**BeFeNi2 (P4/mmm): finding the biaxial strain in the (001) plane that gives the wanted maximum atomic spin moment**

Here we look for a biaxial strain in the (001) plane that brings the maximum atomic spin moment of BeFeNi2 (P4/mmm) to 2.613 μB. The tolerance is 0.004 μB. The runs use optB88-vdW in SIESTA. Before these calculations, the structures had been relaxed with PBE. Pick from 0, +0.75, +1.5 and +2.25 %. Those are the only settings we can run.

The first try is at +1.5 %, and it gives 2.674 μB. Too high. We do not yet know which way the setting should move. A second run at 0 % gives 2.614 μB. At 0 %, the value is 2.614 μB. That meets the target of 2.613 μB. It took two runs.